Selecting a crystal from crystals of space group P-42_1m by its density

In this protocol the density of 10 crystals of space group P-42_1m is calculated one crystal after the other with PBEsol in SIESTA until one of them reaches 9.9 g/cm³ within 0.2 g/cm³. To guide the search, we use the mean atomic mass, which is known for each candidate and is shown below.

| candidate | mean atomic mass (u) |
|---|---|
| MgZnF4 | 27.6 |
| Sr2MgSi2O7 | 30.6 |
| NbWO4 | 56.8 |
| Sr2CdSi2O7 | 38.0 |
| TaWO4 | 71.5 |
| HfNbO4 | 55.9 |
| HfWO4 | 71.1 |
| WO3 | 58.0 |
| HfTaO4 | 70.6 |
| HfVO4 | 48.9 |

Among crystals of space group P-42_1m, a higher mean atomic mass has in earlier results mostly gone together with a higher density. The search uses this to decide which candidate to try.

The first candidate is Sr2MgSi2O7, for which the density comes out as 3.7 g/cm³.

Because the last result is too low, we move to HfWO4, whose mean atomic mass of 71.1 u is higher. The calculation yields 10.0 g/cm³.

With this value inside the tolerance, the crystal sought has been found, and the search ends after two runs.